At which biaxial strain in the (111) plane does the strain normal to the plane of Ti3AlN (Pm-3m) come to -2.357 %, within 0.300 %? Calculations with PBEsol in VASP 6.6.1 are used to answer this. Runs can be performed at -3, -1.5, +1.5 and +3 %, and at no other setting.

A first calculation at +1.5 % gives -1.649 %. It is known that a crystal that is stretched in a plane usually gets thinner across it. As the value was too high, the search moved to +3 %, and the result was -2.910 %. The search ends without a match. The settings +1.5 % and +3 % are adjacent, and their results bracket the target of -2.357 %, yet both fall outside the tolerance. The closest result, -2.910 %, belongs to +3 %. A straight line between the two results meets the target at approximately +2.3 %.